The aim is to find the pressure at which Ta4VC5 (C2/m) has a lattice parameter c of 7.563 Å, within 0.003 Å. The lattice parameter c is calculated with PBE in CP2K 2026.2. The available settings are restricted to 0, 3, 6 and 9 GPa.

At 0 GPa, the first calculation yields 7.635 Å.

With the result too high, the search turns to the side indicated by physics: pressure usually shortens the lattice parameters. Accordingly, 6 GPa is run next and returns 7.588 Å.

Fitting a straight line to the last two results puts the target near 9.2 GPa. The run is made at 9 GPa, the nearest available setting, and gives 7.565 Å.

This is within the tolerance of the target, and the search stops after three runs.